Which of these 10 crystals of space group P3m1 that contain nitrogen has a minimum direct gap of 0.5 eV, within 0.1 eV? We find out by calculating one candidate after another with LAK in VASP.

Known volumes per atom of the candidates, from earlier calculations:

| candidate | volume per atom (Å³) |
|---|---|
| ScInBN3 | 10.1 |
| Ga3AlN4 | 11.4 |
| MgGeN2 | 12.2 |
| AlGa5N6 | 11.6 |
| YAlN2 | 14.5 |
| GaIn3N4 | 15.1 |
| AlGaPN | 15.5 |
| In3BN4 | 13.8 |
| Al3BN4 | 9.4 |
| YScInN3 | 13.2 |

The choice is guided by earlier results for crystals of space group P3m1 that contain nitrogen, in which a larger volume per atom mostly meant a smaller minimum direct gap. Starting with YScInN3, we get a minimum direct gap of 2.6 eV. The result is above the target, so we move to a larger volume per atom. AlGaPN has 15.5 Å³ and gives 0.2 eV. Join the last two results with a straight line and the target falls at a volume per atom near 15.2 Å³. We take GaIn3N4, with 15.1 Å³, and get 0.5 eV. That fits, so the search stops with this crystal after three runs.